Goal: find the biaxial strain in the (001) plane at which the density of Zn3Ni3Ge2 (Pm) reaches 8.242 g/cm³, within 0.006 g/cm³. Calculations with PET-OMat-S in UPET. The available settings are 0, +0.5, +1 and +1.5 %, and no others can be run.

Starting at +1 %: 8.169 g/cm³.

As stretching a crystal usually lowers its density, a value that is too low calls for a step toward 0 %. That run gives 8.240 g/cm³.

The target is met within tolerance after two runs. No further runs.